The aim is to find the thickness of a film with (11-20) faces at which the mean nearest-neighbour distance of ZnCdO2 (R3m) reaches 1.9476 Å, within 0.0020 Å. This is determined by calculations with LDA in Quantum ESPRESSO. Results may be obtained at 5, 6.6, 8.3 and 10 Å, but not at intermediate or other settings.

The first run, at 5 Å, gives 1.9197 Å.

The value from the first run was too low, and that run already used an extreme setting. So the search can only go one way. 6.6 Å comes next and gives 1.9325 Å.

The change was in the right direction but insufficient. Continuing to 10 Å gives 1.9529 Å.

With the target bracketed by the runs at 6.6 Å and 10 Å, the next run is placed at 8.3 Å, giving 1.9471 Å.

This result lies within the tolerance, and the search ended.